We want to find the share of Na replaced by K at which NaH (rock salt) has a volume per atom of 16.3 Å³, give or take 0.4 Å³. To find it, we run r2SCAN calculations in GPAW 26.7.0. The available settings are limited to 0, 25, 50, 75 and 100 %.

The first calculation is done at 0 %. It comes out at 13.8 Å³.

The value from the first run, made at one end of the range of settings, is too low. The remaining candidates all lie on one side of it. Taking 25 % next, we get 16.3 Å³.

The result falls within the tolerance, so the search is finished after two runs.